This brief records a search among 12 crystals of space group P-43m for a transverse speed of sound of 5.4 km/s (tolerance 0.1 km/s). Each candidate is calculated in turn with UPET at the PET-OMAD-S level. Earlier calculations provide the mean nearest-neighbour distance for every candidate, as given in the following table.

```
candidate    mean nearest-neighbour distance (Å)
Mg3ZnS4                                     2.38
Hg3PbSe4                                    2.70
Mg4AgPd3Sb4                                 2.72
Al4As3P                                     2.41
Ge7C                                        2.21
Al4As3N                                     2.16
InB3N4                                      1.71
ZnBe3Te4                                    2.47
MgCd7Si4                                    2.75
NbCu3Se4                                    2.43
Li4Mg4Bi3As                                 2.79
Li4Al4SiGe3                                 2.56
```

For crystals of space group P-43m, previous results indicate that the transverse speed of sound is mostly lower where the mean nearest-neighbour distance is larger. The choice of candidates is guided accordingly.

1. Calculation begins with Li4Mg4Bi3As, which gives 2.2 km/s.
2. The last value being too low, Al4As3N follows, with a smaller mean nearest-neighbour distance of 2.16 Å. It returns 3.4 km/s.
3. The value lies below the target. Moving to a smaller mean nearest-neighbour distance, the next choice is InB3N4 (mean nearest-neighbour distance: 1.71 Å), with the result 5.4 km/s.

Since the value is sufficiently close to the target of 5.4 km/s, this is the crystal that was being looked for. The search required three runs.